We have 10 crystals of two elements. We want one whose density is 11.3 g/cm³, give or take 0.3 g/cm³. The density comes from LDA calculations in Quantum ESPRESSO, one crystal after another. Each candidate has a known mean atomic mass, as follows:

| candidate | structure | mean atomic mass (u) |
|---|---|---|
| AlW | Cmme | 105.4 |
| TaN | WC type | 97.5 |
| Na2Se | antifluorite | 41.7 |
| Ag2O | CdI2 type | 77.2 |
| GeO2 | P6_222 | 34.9 |
| BaSi2 | P4_332 | 64.5 |
| MoB | I4_1/amd | 53.4 |
| AlAg | R-3m | 67.4 |
| MgRu | WC type | 62.7 |
| InSb | wurtzite | 118.3 |

We use a trend from earlier results. In crystals of two elements, the density is mostly higher when the mean atomic mass is higher.

We start with Ag2O. The result is 9.8 g/cm³.

The result is below the target. Next: a crystal with a higher mean atomic mass, namely AlW (105.4 u). Result: 11.5 g/cm³.

This is the crystal we wanted. It took two runs.